The aim is to find the biaxial strain in the (001) plane at which SiSn (Pmma) reaches a mean nearest-neighbour distance of 2.492 Å, to within 0.001 Å. We use PBEsol calculations, run in VASP 6.6.1. We can only run the calculation at -2.4, -1.6, -0.8 and 0 %.

At 0 %, the first run gives 2.509 Å.
With the value too high at this point, the physics helps: stretching a crystal usually moves its atoms apart. Following that, the next setting is −1.6 %, which gave 2.491 Å.
This is close enough to the target of 2.492 Å, and the search ends after two runs.